Elastic constant C12 target across crystals of space group R-3m

Goal: among 13 crystals of space group R-3m, find one with an elastic constant C12 of 41.40 GPa, within 5.00 GPa. Elastic constant C12 is calculated one candidate at a time with PET-OMAD-S in UPET 0.3.1. Mean nearest-neighbour distance of the candidates, from earlier calculations:

| candidate | mean nearest-neighbour distance (Å) |
|---|---|
| Ga2TeS | 2.71 |
| CaSi2 | 2.62 |
| CoPtO2 | 1.91 |
| K4CdP2 | 2.89 |
| GaCuO2 | 1.88 |
| In2TeS | 2.89 |
| Ba2AsCl | 3.25 |
| Sr2NCl | 2.72 |
| Ta2CS | 2.29 |
| RbLaSe2 | 3.13 |
| Zr3Hf2N5 | 2.25 |
| TiSnN2 | 2.21 |
| Hf3NbN4 | 2.23 |

For crystals of space group R-3m, a larger mean nearest-neighbour distance has mostly gone with a lower elastic constant C12 in earlier results. That trend steers the selection.

Starting point K4CdP2, result 9.83 GPa. The result is below target, so CaSi2, with a smaller mean nearest-neighbour distance of 2.62 Å, is next. It gives 40.71 GPa. This crystal meets the target within tolerance. The search stops here.